## Search over strain along [110] under uniaxial stress for the wanted volume per atom of GeSn3C2 (I-4m2)

We want the strain along [110] under uniaxial stress at which the volume per atom of GeSn3C2 (I-4m2) comes to 19.72 Å³, give or take 0.01 Å³, and we are finding it with PBE+D3(BJ) in VASP. Only -2, -1, 0, +1 and +2 % are open to us as settings for the runs.

First up is the run at 0 %, which gives 19.79 Å³. So far the result is too high. Since stretching a crystal usually gives it more volume, we moved to -1 % next, and that gave 19.72 Å³. We are now within the tolerance of the target, so no further runs are needed. In total the search took two runs.